**The band gap of crystals of space group P-43m: looking for a match**

We search 10 crystals of space group P-43m for a band gap of 1.6 eV, allowing 0.2 eV either way. One candidate at a time, the band gap is calculated with HSE06@PBE in GPAW. The structures used here come from an earlier relaxation with r2SCAN.

Here is the mean atomic mass of each candidate, known before the search begins.

| candidate | mean atomic mass (u) |
|---|---|
| Al3InSb4 | 85.4 |
| Y2Mg3As4 | 61.2 |
| Al4Sb3As | 68.5 |
| Mg4Cl5F3 | 27.6 |
| Zn4SeS3 | 54.6 |
| Si7Sn | 39.4 |
| Ga3InAs4 | 78.0 |
| AlIn3As4 | 83.9 |
| Zr3SiO8 | 35.8 |
| Be4TeSe3 | 50.1 |

Among crystals of space group P-43m, a higher mean atomic mass usually goes with a smaller band gap, according to earlier results. This helps us decide which candidate to try next.

1. The search opens with Zr3SiO8, whose calculated band gap is 5.9 eV.
2. We are too high, which points to a crystal with a higher mean atomic mass. With 85.4 u, Al3InSb4 fits, and it gives 1.5 eV.

With that, this crystal meets the target of 1.6 eV, and no further candidates need checking.